Which of 15 crystals that contain calcium has an effective electron mass of 0.99 mₑ, to within 0.06 mₑ? To answer this, candidates are calculated one after another with PBEsol, using GPAW. The table below records the minimum direct gap of the candidates, taken from earlier calculations.

| candidate | structure | minimum direct gap (eV) |
|---|---|---|
| CaMgC2O6 | R-3 | 5.5 |
| Ca3PbO4 | C2/m | 2.6 |
| Ba2Ca2BiSbS | I4mm | 0.4 |
| Ca2ZnO3 | P-6m2 | 1.8 |
| CaMg2Bi2 | P-3m1 | 0.6 |
| CaGaInTe4 | I-4 | 0.8 |
| Ca3ZnO4 | Pm-3m | 1.2 |
| CaMg2BiAs | P3m1 | 0.6 |
| CaHfAl2O6 | P4/mmm | 2.8 |
| CaCN2 | R-3m | 4.3 |
| Ca2SbCl | P3m1 | 1.4 |
| Ca2TiSnO6 | Amm2 | 3.6 |
| CaHfAl2O6 | R32 | 3.8 |
| CaZnO2 | P-4m2 | 1.8 |
| CaPbO2 | P-6m2 | 1.7 |

Among crystals that contain calcium, earlier results indicate that a larger minimum direct gap mostly goes with a larger effective electron mass. The selection of candidates is guided accordingly.

The first candidate is CaMgC2O6, whose effective electron mass comes out as 1.75 mₑ.

Since the value exceeds the target, the next candidate was chosen with a smaller minimum direct gap. This is Ca2TiSnO6, at 3.6 eV, and the result was 1.38 mₑ.

A straight line through the last two results places the target at a minimum direct gap of about 1.6 eV. Of the remaining candidates, CaPbO2 comes nearest, at 1.7 eV, and it gave 1.02 mₑ.

This crystal meets the requirement, and the search is accordingly closed.